# Biaxial strain in the (001) plane and the density of TaVRu2 (P4/mmm)

The aim is to find the biaxial strain in the (001) plane at which the density of TaVRu2 (P4/mmm) reaches 12.657 g/cm³, within 0.010 g/cm³. Calculations with PBEsol in VASP 6.6.1 are used to answer this. Because the runs were restricted to -2.25, -1.5, -0.75 and 0 %, intermediate settings are not considered here.

The search begins at 0 %, where the result is 12.589 g/cm³. As the result is too low and stretching a crystal usually lowers its density, the search moves to -0.75 %. That run gives 12.662 g/cm³. This lies within the tolerance, and the search ends.